Target: a lattice parameter a of 6.27 Å for CuBiH4 (Cmmm), to within 0.02 Å. Variable: pressure. Calculations: rev-vdW-DF2, VASP. Calculations are available only at 0, 2, 4 and 8 GPa.

At 2 GPa, the calculation yields 6.24 Å. It is known that pressure usually shortens the lattice parameters. As the value so far is too low, the search continued with 0 GPa. The result was 6.33 Å. Between the adjacent settings 0 GPa and 2 GPa the result passes the target 6.27 Å, but neither value is within the tolerance. The nearest result belongs to 2 GPa and is 6.24 Å. Interpolating linearly, the target would be reached at about 1.3 GPa.